The task is to find, among 10 crystals of space group R-3m that contain carbon, a crystal with a mean nearest-neighbour distance of 2.246 Å, to within 0.007 Å, calculating one candidate at a time with r2SCAN in the unnamed plane-wave code. We already know the mean atomic mass of all the candidates:

| candidate | mean atomic mass (u) |
|---|---|
| Gd2C | 108.8 |
| HfTiC2 | 62.6 |
| NbVC2 | 42.0 |
| SiC | 20.0 |
| ZrTa3C4 | 85.3 |
| Ta5W3C8 | 97.0 |
| W2GeC | 113.1 |
| TaVC2 | 64.0 |
| Ti8C5 | 34.1 |
| ZrTiC2 | 40.8 |

We lean on earlier results for crystals of space group R-3m that contain carbon here, which show that those with a higher mean atomic mass mostly also have a larger mean nearest-neighbour distance.

First up is W2GeC, which gives 2.276 Å.

The result is too high, so a crystal with a lower mean atomic mass comes next: Gd2C, with a mean atomic mass of 108.8 u. It gives 2.497 Å.

For Gd2C the rule of thumb fails, and the result drifts away from the target. So the mean atomic mass isn't everything, and we carry on. We're above the target, so we pick HfTiC2, whose mean atomic mass of 62.6 u is lower. That gives 2.229 Å.

Drawing a straight line through the last two points, the target should sit near a mean atomic mass of 65.5 u. The closest remaining candidate is TaVC2, at 64.0 u, which gives 2.144 Å.

The rule of thumb let us down with TaVC2, whose result moved away from the target. The mean atomic mass is only part of the picture, and we continue. Since that is too low, ZrTa3C4, with a higher mean atomic mass of 85.3 u, is next. Result: 2.246 Å.

This is the one we wanted, and the search ends after five runs.